Using PET-OMAD-S in UPET, we went through 9 crystals that contain antimony one candidate at a time, looking for one with a transverse speed of sound of 1.1 km/s, within 0.1 km/s. We start from the mean atomic mass, known in advance for all candidates:

```
candidate    structure  mean atomic mass (u)
Cd4AgAu3Sb4      P-43m                136.29
YMg2SbC         P4/mmm                 54.26
InSb              C2/m                118.29
B6Sb              R-3m                 26.66
B4SbAs3          P-43m                 48.72
PdSb         NiAs type                114.09
Cu8SbAs3          Amm2                 71.24
RuSb2             Pnnm                114.86
Mg4Ag3PdSb4      P-43m                 84.52
```

For crystals that contain antimony, earlier results indicate that the transverse speed of sound is mostly lower where the mean atomic mass is higher. We rely on this when choosing candidates. Calculating B4SbAs3 first, we find a transverse speed of sound of 4.1 km/s. Being above the target, this calls for a candidate with a higher mean atomic mass. Cd4AgAu3Sb4, at 136.29 u, gives 1.1 km/s. That result lies within the tolerance, which makes this crystal the one sought. The search took two runs in total.